**Screening crystals that contain indium for a target formation energy**

One at a time, candidates from 16 crystals that contain indium are calculated with PET-OMAD-S+D3(BJ) in UPET, until one shows a formation energy of −0.54 eV/atom within 0.06 eV/atom.

Earlier calculations provide the volume per atom for all candidates, shown in the table.

| candidate | structure | volume per atom (Å³) |
|---|---|---|
| Ga6InN7 | R3m | 11.733 |
| Sc6InN7 | R-3m | 11.058 |
| YInN2 | I4_1/amd | 13.187 |
| Al2InN3 | Cm | 11.753 |
| YSc2InN4 | Cmmm | 12.028 |
| Ga2InAs3 | P3m1 | 23.790 |
| Ga3InAs4 | P3m1 | 23.319 |
| GaIn2AsN2 | Imm2 | 17.011 |
| ScGa2In3N6 | Cm | 13.587 |
| AlGaIn3As5 | Cm | 25.129 |
| Al3In5P4N4 | P3m1 | 17.814 |
| Al2In5As6P | Imm2 | 25.425 |
| YAl2In2N5 | Cm | 13.384 |
| In6SbAs4P | Pm | 27.818 |
| YScInN3 | P3m1 | 12.337 |
| YSc2InN4 | P4mm | 12.062 |

For crystals that contain indium, earlier results suggest that the formation energy is mostly higher where the volume per atom is larger. The choice of candidates follows this trend. The calculation for Sc6InN7, the first candidate, gives −1.90 eV/atom. The result is below the target. The next candidate, AlGaIn3As5, has a larger volume per atom of 25.129 Å³ and gives −0.19 eV/atom. Joining the last two results with a straight line points to a volume per atom of roughly 22.249 Å³. Of those left, Ga3InAs4, at 23.319 Å³, is nearest. It gives −0.21 eV/atom. Since the value is too high, the search turns to a smaller volume per atom, choosing Al3In5P4N4 (17.814 Å³). It gives −0.19 eV/atom. The result for Al3In5P4N4 moved away from the target, against the rule of thumb, so the volume per atom is not all that counts. The search continues. To bring the value down, a crystal with a smaller volume per atom is chosen: ScGa2In3N6, at 13.587 Å³. It gives −0.52 eV/atom. With this result the target is met, and the search among the crystals is complete.